A crystal with the wanted transverse speed of sound among crystals of space group I4/mmm

Using the unnamed code with LDA, candidates among 8 crystals of space group I4/mmm are calculated one by one until one has a transverse speed of sound of 4.5 km/s, within 0.1 km/s. Listed below is the mean atomic mass of every candidate, known in advance.

| candidate | mean atomic mass (u) |
|---|---|
| AlFe7 | 52.24 |
| Sn2Pb2Se3S | 115.10 |
| Ba2SrCaTi4O12 | 39.29 |
| Hg3TeS2 | 132.25 |
| WGe2 | 109.70 |
| Hf4CN2 | 107.71 |
| Cr2Pd5Pt | 103.90 |
| WSi2 | 80.00 |

For crystals of space group I4/mmm, earlier results link a higher mean atomic mass with a lower transverse speed of sound in most cases. Candidates are picked with this in mind.

Beginning with Sn2Pb2Se3S gives 2.1 km/s.

The result is below target. Next comes Ba2SrCaTi4O12, whose mean atomic mass is lower at 39.29 u, and it gives 4.5 km/s.

Search ends at Ba2SrCaTi4O12, which gives 4.5 km/s.